Our goal here: an in-plane stress of -6.0 GPa for Zn4GaInO7 (P6_3/mmc), within 0.6 GPa, by choosing the right biaxial strain in the (0001) plane. All runs are done with MACE-MPA-0 in MACE. The available settings are -2.4, -1.2, +1.2 and +2.4 %. Nothing in between can be computed.

We start at +1.2 % and get 2.6 GPa. The result so far is too high. Since more stretching needs more tensile stress, the next run uses -2.4 %, which gives -6.4 GPa. This is within the tolerance of the target, so the search stops here. For the record, interpolation between runs gives about -2.24 % for exactly -6.0 GPa.